I want the share of Ni replaced by Pd that brings the lattice parameter a of CoNi3Si2Ge2 (Pm) to 5.698 Å, within 0.030 Å, and I find it through SevenNet-0 calculations in SevenNet. The available settings are 0, 33.3, 66.7 and 100 %. I cannot run the calculation at any other value.

The first run, at 0 %, gives 5.255 Å. Run one was made at the extreme setting and fell short of the target. With the remaining settings all on one side, 33.3 % came next. Its result was 5.382 Å. That moved toward the target without reaching it. I continue in the same direction to 66.7 % and get 5.633 Å. The direction was right, but the step fell short, so the next run is at 100 %. It yields 5.774 Å. No setting meets the target. Settings 66.7 % and 100 % are neighbours, and 5.698 Å falls between their results, yet both miss by more than the tolerance. I report 66.7 % as the closest, at 5.633 Å, and note that linear interpolation puts the target near 82 %.